For Cu4SiGeTe6 (Cm), the aim is to locate the biaxial strain in the (100) plane at which the density equals 5.79 g/cm³ within 0.01 g/cm³. The runs below were done with MACE-MPA-0 in MACE. For this question the available runs cover -2.4, -1.6, -0.8 and 0 % only.

The search begins at 0 %, where the result is 5.68 g/cm³. Given that stretching a crystal usually lowers its density, a result that is too low calls for a move toward -1.6 %. The run there gives 5.79 g/cm³. The value is close enough to the target of 5.79 g/cm³, which ends the search after two runs.